Calculations with PET-OMat-S in UPET determine the biaxial strain in the (100) plane that brings the in-plane stress of V5SiB2 (I4/mcm) to -8.090 GPa within 0.800 GPa. Runs are possible only at -1.6, -0.8, +0.8 and +1.6 %.

First run at -0.8 % gives -4.056 GPa.

The result is too high, and more stretching needs more tensile stress. The search therefore continues with -1.6 %, giving -8.359 GPa.

That matches -8.090 GPa within tolerance, and the search stops here, after two runs.

Interpolating between runs gives about -1.550 % for exactly -8.090 GPa.